The task is to pick, from 12 crystals of three elements, a crystal whose elastic constant C11 is 126.7 GPa, give or take 10.0 GPa. Each candidate is calculated in turn with r2SCAN, using VASP 6.6.1. Here are the candidates together with their volumes per atom, taken from earlier calculations.

| candidate | volume per atom (Å³) |
|---|---|
| Ta2NbC3 (P-3m1) | 11.185 |
| LuNiBi (half-Heusler) | 21.452 |
| Ta2NbP3 (P-3m1) | 16.134 |
| Si5GeSn2 (P-42m) | 23.765 |
| YIn3N4 (Pm-3m) | 13.243 |
| CaAs2C (R-3m) | 30.028 |
| Cd2HgSe3 (P3m1) | 29.203 |
| Cs2PtI6 (Fm-3m) | 43.004 |
| Hg6Se5S (R3) | 29.090 |
| GaInAs2 (P-4m2) | 25.536 |
| Mg3Hg2Te5 (I-4m2) | 34.450 |
| CsCdCl3 (cubic perovskite) | 29.098 |

Among crystals of three elements, a larger volume per atom mostly goes together with a lower elastic constant C11, as earlier results show. This gives us a useful hint for choosing the next candidate.

The first candidate is CsCdCl3. Its elastic constant C11 comes out as 64.1 GPa. Too low, so next comes GaInAs2 with a smaller volume per atom of 25.536 Å³, giving 119.8 GPa. This falls within the tolerance, so the search is complete after two runs, and this crystal is our answer.